In this example we had 15 crystals that contain cadmium and wanted to find one with a maximum zone-centre phonon frequency without LO shift of 558.73 cm⁻¹, within 20.00 cm⁻¹. We calculated the maximum zone-centre phonon frequency without LO shift with MACE-MPA-0 in MACE 0.3.16, one candidate at a time. The following table shows the bulk modulus for each candidate, taken from earlier calculations.

```
candidate          bulk modulus (GPa)
CaCdPtSn (Amm2)                    62
CdAl2O4 (Pnma)                    156
Mg6CdTe5Se2 (R3m)                  39
Zn2CdCoO4 (Pm)                    115
Cd2Bi2O7 (Fd-3m)                  103
TiCdNiCu (P4mm)                   103
TiCdN2 (I-42d)                    141
CdPb4Te5 (C2/m)                    39
In2Cd3O6 (R3m)                    113
Li6CdCl8 (Fm-3m)                   32
Mg3CdTe3Se (Pmm2)                  36
MgIn4CdO8 (F-43m)                 125
CdCuSeS (Pmm2)                     54
MgAlGa3CdS8 (R3m)                  79
Cd4HgSe2S3 (R3m)                   45
```

Our choice was guided by earlier results for crystals that contain cadmium. In those, a higher bulk modulus had mostly come with a higher maximum zone-centre phonon frequency without LO shift.

1. As the first candidate we took CaCdPtSn. The result was 178.31 cm⁻¹.
2. This was too low, so next we chose a crystal with a higher bulk modulus: TiCdN2, whose bulk modulus is 141 GPa. It gave 747.09 cm⁻¹.
3. A straight line through the last two results gave about 115 GPa for the bulk modulus we needed. The closest candidate still available was Zn2CdCoO4, at 115 GPa, and it gave 499.53 cm⁻¹.
4. From a linear estimate through the last two points, the target lay near a bulk modulus of 121 GPa. The nearest candidate left was MgIn4CdO8, with 125 GPa. Its result was 592.39 cm⁻¹.

The results and the rule behind the search told us that the wanted crystal should have a bulk modulus between 115 GPa and 125 GPa. Since no candidate we had not yet tried lay in that range, we stopped there. Of the crystals we computed, MgIn4CdO8 came closest, with a value of 592.39 cm⁻¹.